# Finding which of the crystals with the rock-salt structure reach a wanted band gap

Among 8 crystals with the rock-salt structure, a crystal with a band gap of 1.498 eV is sought, with a tolerance of 0.100 eV. Each candidate is calculated in turn, using B3LYP in PySCF. The geometries used here come from an earlier relaxation with PBEsol. The mean atomic mass of each candidate is already known and listed below.

| candidate | mean atomic mass (u) |
|---|---|
| KCl | 37.27 |
| RbBr | 82.69 |
| PbS | 119.63 |
| SrS | 59.84 |
| RbCl | 60.46 |
| BaSe | 108.15 |
| BaS | 84.70 |
| RbI | 106.18 |

Earlier results for crystals with the rock-salt structure show that those with a higher mean atomic mass mostly have a smaller band gap. This guides the choice of candidates.

The first candidate, SrS, gives 4.257 eV. The result is above the target. The next candidate, RbI, has a higher mean atomic mass of 106.18 u and gives 5.269 eV. The rule of thumb fails for RbI, whose result moved away from the target. The mean atomic mass does not determine everything. Since the result lies above the target, a crystal with a higher mean atomic mass is taken next: PbS, at 119.63 u, which gives 1.446 eV. This crystal is therefore the one that was sought.